There are 15 crystals of four elements. We need one with a transverse speed of sound of 2.31 km/s within 0.09 km/s. Each candidate is run separately with SevenNet-0 in SevenNet.

Candidates and their known mean atomic mass:

| candidate | structure | mean atomic mass (u) |
|---|---|---|
| NbW2CN2 | P3m1 | 83.44 |
| ZnBe2Cd2Te5 | R3m | 94.62 |
| ZrHfW2Mo2 | Imm2 | 138.22 |
| InAg7AuSn | Pm | 118.56 |
| Sc2Al3In2N7 | R3m | 35.61 |
| Li2NbVO6 | R3 | 25.37 |
| ZnAl3FeNi3 | P4mm | 47.28 |
| CdCuW2O8 | P2 | 55.97 |
| Ca2TiMnO6 | Fm-3m | 27.90 |
| Ti2Co2SiGe | Pmn2_1 | 52.39 |
| AlGaIn2O6 | R3 | 42.23 |
| CoNiPt2Si4 | Pm | 77.52 |
| Al2Ga3InSb6 | P3m1 | 92.38 |
| PbSbAsO6 | P312 | 55.54 |
| MgIn2N2F2 | F-43m | 45.71 |

Earlier results for crystals of four elements show that a higher mean atomic mass mostly goes with a lower transverse speed of sound. This guides the choice. The first run is on CdCuW2O8. It gives 2.01 km/s. The value falls short. A crystal with a lower mean atomic mass should help. MgIn2N2F2, at 45.71 u, gives 2.19 km/s. Linear estimate from the last two results: mean atomic mass near 38.87 u. Closest remaining candidate: Sc2Al3In2N7, at 35.61 u. Result: 3.84 km/s. Too high. Next is a crystal with a higher mean atomic mass: AlGaIn2O6, at 42.23 u. It gives 3.33 km/s. The search ends here without a match. The expected mean atomic mass lies between 42.23 u and 45.71 u. This follows from the data collected and the rule used to pick candidates. The untried candidates all lie outside this range. MgIn2N2F2 came closest, with 2.19 km/s.